### A target electron affinity among sheets that contain sulfur

The task is to find, among 10 sheets that contain sulfur, a crystal with an electron affinity of 5.0 eV, to within 0.1 eV. Each candidate is calculated separately with PW91 in GPAW 26.7.0. Before the calculations, each structure was relaxed using PBE. Previous calculations provide the band gap of each candidate. The table lists them.

| candidate | band gap (eV) |
|---|---|
| VReS4 | 1.1 |
| Pt3Se4S2 | 1.5 |
| GeBiSbS4 | 1.0 |
| Pt3Se2S4 | 1.6 |
| TaReS4 | 1.1 |
| ZrSnS4 | 0.3 |
| GaInS2 | 1.8 |
| Nb2InBiSe4S4 | 0.4 |
| Sb2S3 | 1.2 |
| PtS2 | 1.7 |

Among sheets that contain sulfur, a larger band gap has mostly gone with a smaller electron affinity in earlier results. The search uses this to choose candidates.

We start with Nb2InBiSe4S4 and obtain an electron affinity of 5.4 eV. The value is too high. VReS4, with a larger band gap of 1.1 eV, comes next and gives 4.6 eV. This is too low, so the next candidate has a smaller band gap: GeBiSbS4, with 1.0 eV. It gives 5.0 eV. With this result the target of 5.0 eV is met, and the search among the crystals is complete.